**Which pressure brings the minimum direct gap of CaMgC2O6 (R-3) to a set value?**

Which pressure gives CaMgC2O6 (R-3) a minimum direct gap of 5.582 eV, to within 0.005 eV? Runs with PBE in Quantum ESPRESSO settle the question. Only the settings 0, 4, 8 and 12 GPa are available for runs.

Run one uses 4 GPa and returns 5.517 eV. The value is below the target. A single run gives no direction, so you try 0 GPa next and get 5.473 eV. The value moved away from the target. You switch to 8 GPa on the other side and get 5.552 eV. A straight line through the last two runs reaches the target at about 11.0 GPa. The nearest available setting is 12 GPa, which gives 5.580 eV. This lies within the tolerance, so the search stops.